**Tuning the density of states near the Fermi level of CuRu (R-3m) by share of Cu replaced by Ag**

This run series determines the share of Cu replaced by Ag at which the density of states near the Fermi level of CuRu (R-3m) reaches 1.17 states/eV per atom, within 0.01 states/eV per atom. Each run is a PBEsol calculation in VASP 6.6.1. Runs are possible only at the following settings: 0, 25, 50, 75 and 100 %.

A first calculation is made at 25 %. It returns 1.12 states/eV per atom.

Since the value is too low, the setting has to change. Which way to change it is unknown after one run. The run at 0 % gives 1.07 states/eV per atom.

A linear estimate from the last two runs puts the target near 50 %. The closest setting that can be used is 50 %. It gives 1.16 states/eV per atom.

The target of 1.17 states/eV per atom is reached within the tolerance. The search stops after three runs.